We have 16 crystals that contain lithium. We want one whose band gap is 7.47 eV, give or take 0.20 eV. The band gap comes from r2SCAN calculations in the unnamed plane-wave code, one crystal after another.

We already know the formation energy of every candidate from earlier calculations. Here they are.

```
candidate      structure  formation energy (eV/atom)
CsLiTaNbO6           R3m                       -2.64
LiInSnO4          Pmc2_1                       -1.94
LiInO              P-42m                       -1.03
LiAsSe2             R-3m                       -0.57
NaLiSe2            P-3m1                       -0.98
LiAlO2              R-3m                       -2.97
LiMnAsO4            Pnma                       -1.86
LiAu7O4             C2/m                       -0.23
LiGa2           fluorite                        0.01
LiAgO                R3m                       -0.89
Li2BeSnS4            I-4                       -1.12
LiAgB2C2           P-3m1                       -0.06
LiBr           rock salt                       -1.83
KLi3PbO4             P-1                       -1.68
LiLa2MgAg4        P4/mmm                       -0.21
Li2O        antifluorite                       -1.98
```

For crystals that contain lithium, a higher formation energy mostly means a smaller band gap. We use this to choose the next candidate.

1. We calculate Li2BeSnS4 first. It gives 3.04 eV.
2. Since the result is too low, we choose a crystal with a lower formation energy. This is LiAlO2, at -2.97 eV/atom. Its result is 7.47 eV.

This is the crystal we wanted. It took two runs.